Using CP2K 2026.2 with PBEsol, the search determines the biaxial strain in the (001) plane at which the mean nearest-neighbour distance of Na3SbSe4 (I-43m) equals 2.749 Å, within a tolerance of 0.001 Å. No runs can be made between the listed settings, which are -2.4, -1.2, 0, +1.2 and +2.4 %.

The search begins at 0 %, where the calculation gives 2.744 Å. The value obtained so far is too low. Because stretching a crystal usually moves its atoms apart, the search moves to +2.4 %, which gives 2.756 Å.

A straight line through the last two runs reaches the target at about +1.0 %. The nearest available setting is +1.2 %, which gives 2.750 Å. Since the result falls inside the tolerance, the search is complete after three runs.